### Selection of a crystal with a required volume per atom from crystals that contain cobalt

This entry records the search for a crystal, among 11 crystals that contain cobalt, with a volume per atom of 13.828 Å³, within 0.080 Å³. The volume per atom is calculated with SevenNet-0 in SevenNet, one candidate at a time. For all candidates, the mean atomic mass is available in advance, as shown below.

<table>
<tr><th>candidate</th><th>structure</th><th>mean atomic mass (u)</th></tr>
<tr><td>CoRePb2O6</td><td>I4/m</td><td>75.55</td></tr>
<tr><td>Fe7CoPt8</td><td>Cmmm</td><td>125.66</td></tr>
<tr><td>Hf4Co7Ge6</td><td>Im-3m</td><td>91.90</td></tr>
<tr><td>Al5CoNi4</td><td>P4/mmm</td><td>42.86</td></tr>
<tr><td>Mn2Fe2CoNi3</td><td>P4mm</td><td>57.07</td></tr>
<tr><td>Nb3Co12Mo</td><td>P4/mmm</td><td>67.62</td></tr>
<tr><td>Al5Co2Ru3</td><td>P2/m</td><td>55.60</td></tr>
<tr><td>Mn2Co4PbSb</td><td>P4/mmm</td><td>84.32</td></tr>
<tr><td>CoNiGe2</td><td>Pmn2_1</td><td>65.72</td></tr>
<tr><td>Ti2Co2SiGe</td><td>Pmn2_1</td><td>52.39</td></tr>
<tr><td>Al4Co2NiPt</td><td>Amm2</td><td>59.95</td></tr>
</table>

The search is guided by earlier results for crystals that contain cobalt: in these, a higher mean atomic mass is mostly accompanied by a larger volume per atom.

The first candidate is Ti2Co2SiGe, whose volume per atom comes out as 13.411 Å³. With the value too low, Al4Co2NiPt is chosen next for its higher mean atomic mass of 59.95 u. The calculation returns 12.572 Å³. The result for Al4Co2NiPt moved away from the target, contrary to the rule of thumb, which shows that the mean atomic mass alone does not decide the outcome. The search continues. With the value too low, Hf4Co7Ge6 is chosen next for its higher mean atomic mass of 91.90 u. The calculation returns 14.166 Å³. The straight line defined by the last two results meets the target at a mean atomic mass of approximately 85.13 u. The next calculation is therefore for Mn2Co4PbSb, whose mean atomic mass of 84.32 u is the closest available, and it gives 13.816 Å³. This crystal therefore meets the target of 13.828 Å³ within the tolerance and is the one sought.